### Adjusting the share of S replaced by Se to obtain a target lattice parameter c for BiSbS3 (R3m)

To locate the share of S replaced by Se giving a lattice parameter c of 27.306 Å (within 0.050 Å) for BiSbS3 (R3m), a series of PBE+D3(BJ) calculations was run in the unnamed code. The grid of settings comprised 0, 33.3, 66.7 and 100 % only.

Starting at 66.7 %, we obtained 27.953 Å. As the first result lay above the target and its dependence on the setting was not yet known, the next run was made at 33.3 %. This gave 27.540 Å. According to a linear estimate based on the last two runs, the target lay at about 14 %. The next run was therefore made at 0 %, giving 27.299 Å. The value was within the tolerance, and the search was complete after three runs.

The table below lists the complete set of runs, ordered as they were carried out.

```
share replaced (%)   c (Å)
66.7                27.953
33.3                27.540
0                   27.299
```